We want to find the shear strain between [100] and [010] at which Ta2O5 (Cmmm) attains a minimum direct gap of 5.194 eV, to within 0.020 eV. This is done with a series of calculations using revPBE0 in the unnamed code. The structures used here were not relaxed with the same method but had been relaxed beforehand with PBEsol. For this question we are restricted to runs at 0, +1.8, +3.6 and +5.4 %.

Starting at 0 %, we obtain 5.003 eV. An extreme setting was used for the first run, and the value it produced is too low. This leaves settings on one side only, and the natural next step is +1.8 %. That run gives 5.042 eV.

The direction was correct but the step not large enough, so we continue to +5.4 %, which gives 5.231 eV. The results at +1.8 % and +5.4 % fall on either side of the target. A run at +3.6 %, in between, yields 5.130 eV. The search ends without a suitable setting. The results for the neighbouring settings +3.6 % and +5.4 % lie on either side of the target of 5.194 eV, but neither falls within the tolerance. The closer of the two is +5.4 %, with 5.231 eV, and a straight line between the two results would reach the target at about +4.7 %.